Among 11 films with (010) faces, which one has a net spin moment per atom close to 2.2 μB? We accept anything within 0.1 μB. Each run is a PBEsol calculation in Quantum ESPRESSO. The table below lists the mean nearest-neighbour distance for each candidate. These values come from earlier calculations.

| candidate | crystal structure | film | mean nearest-neighbour distance (Å) |
|---|---|---|---|
| Li2MnO2F(010) | Cc | 4.4 Å | 1.8584 |
| Li2VMoO4(010) | C2/m | 6.9 Å | 1.9508 |
| FeCo(010) | Cmme | 7.9 Å | 2.3784 |
| MnFeCo2(010) | Imm2 | 4.0 Å | 2.3358 |
| Hf2V2SO7(010) | – | 13 Å, S at the surface | 1.9804 |
| Fe3Ni(010) | Cmmm | 7.8 Å | 2.4035 |
| SrFeCuO3(010) | Amm2 | 5.9 Å | 1.9484 |
| NbVO4(010) | Pmma | 3.9 Å | 1.8324 |
| TiNbO4(010) | Pnc2 | 7.0 Å | 1.8613 |
| AlFeCo2(010) | – | 8 Å, Al at the surface | 2.3794 |
| Li2FeCoO4(010) | C2/m | 4.2 Å | 1.8684 |

Here is a rule of thumb for films with (010) faces. When the mean nearest-neighbour distance is larger, the net spin moment per atom is mostly larger, too. Earlier results support this, and we use it to choose.

First up is Li2VMoO4(010), which gives 0.0 μB. The value is below the target. Next comes a crystal with a larger mean nearest-neighbour distance: Fe3Ni(010), at 2.4035 Å. Its result is 2.2 μB. This meets 2.2 μB within the tolerance. So the search has found its crystal.